Problem: at which biaxial strain in the (001) plane does the mean nearest-neighbour distance of ZrTiPb2O6 (I4mm) reach 2.059 Å, within 0.002 Å? We answer this with calculations using PBEsol in VASP. Only the settings -1.5, -0.75, 0, +0.75 and +1.5 % are available for the calculations.

The first run is at 0 %. It gives 2.050 Å.

The value so far is too low. We know that stretching a crystal usually moves its atoms apart. This tells us which side to search. The next setting is +0.75 %, and it gives 2.058 Å.

The tolerance is met. The search took two runs.